# LaNbPb2O6 (Pmm2): finding the share of O replaced by S that gives the wanted formation energy

For LaNbPb2O6 (Pmm2), which share of O replaced by S gives a formation energy of -1.605 eV/atom? A result within 0.010 eV/atom counts. We find out with PBEsol in the unnamed plane-wave code. Keep the available settings in mind. They are 0, 33.3, 50, 83.3 and 100 %, and nothing in between.

Our first setting is 83.3 %. It gives -1.104 eV/atom. We are above the target, but one run gives no direction. The second run, at 50 %, gives -1.601 eV/atom. The search ends here, after two runs, since this result meets the target within the tolerance.